Target mean nearest-neighbour distance in crystals with the cubic perovskite structure

This search looks for a mean nearest-neighbour distance of 2.14 Å, within 0.04 Å, among 13 crystals with the cubic perovskite structure. Each candidate is calculated in turn, using PET-MAD-S 1.6 in UPET 0.3.1.

For all candidates, the mean atomic mass is known in advance:

```
candidate,mean atomic mass (u)
KTaSe3,91.39
PbZrO3,69.28
CsCaCl3,55.87
KTaO3,53.61
TlPbI3,158.46
AlBiO3,56.79
CsCdF3,60.46
CsHgBr3,114.64
CsSnF3,61.72
BaAgF3,60.44
TaAgO3,67.36
LaAlO3,42.78
TlHgCl3,102.26
```

In earlier results for crystals with the cubic perovskite structure, the mean atomic mass and the mean nearest-neighbour distance mostly rise together. A higher mean atomic mass points to a larger mean nearest-neighbour distance. This guides the search. First we calculate PbZrO3. The mean nearest-neighbour distance is 2.25 Å. This is too high. So a crystal with a lower mean atomic mass is next: CsCdF3, with 60.46 u. It gives 2.42 Å. CsCdF3 goes the wrong way. The mean atomic mass alone does not decide the result. We continue. The next candidate, LaAlO3, was chosen for its lower mean atomic mass of 42.78 u, because the previous value was too high. It gave 2.04 Å. A linear estimate from the last two results gives a mean atomic mass of about 47.43 u. The closest remaining candidate is KTaO3, at 53.61 u. The result is 2.16 Å. This is the one that was looked for. The search stops after four runs.